# Which of the crystals of space group R3m meets a target Fermi velocity

Which of 12 crystals of space group R3m has a Fermi velocity of 2.55 ×10⁵ m/s, within 0.10 ×10⁵ m/s? The Fermi velocity is calculated with r2SCAN+rVV10 in VASP 6.6.1, one candidate at a time. The structures used here had been relaxed beforehand with a different method, PBE+D3(BJ).

Each candidate's mean atomic mass is already available. Here they are.

| candidate | mean atomic mass (u) |
|---|---|
| SnPbBi2 | 185.97 |
| MoAsI | 99.26 |
| VSnBC | 48.12 |
| NiPtS2 | 79.47 |
| Ni2TeS | 69.26 |
| NiPtSe2 | 102.93 |
| ReTeSe | 130.93 |
| VGeBC | 36.60 |
| NbTeSe | 99.83 |
| TiSeS | 52.97 |
| NiPtTe2 | 127.24 |
| TaS2 | 81.69 |

For crystals of space group R3m, earlier data suggest the mean atomic mass and the Fermi velocity mostly rise together: a higher mean atomic mass usually means a higher Fermi velocity. This steers the search.

Candidate one is MoAsI, and it gives 3.48 ×10⁵ m/s. Too high, so the next pick has a lower mean atomic mass. That is NiPtS2, at 79.47 u, and it comes out at 5.27 ×10⁵ m/s. Against the rule of thumb, NiPtS2 took the result further from the target. Clearly mean atomic mass is not the whole story, and we continue. To bring the value down, VGeBC is calculated (mean atomic mass 36.60 u, lower): 2.58 ×10⁵ m/s. After three runs, the answer is VGeBC, whose result of 2.58 ×10⁵ m/s meets the target of 2.55 ×10⁵ m/s.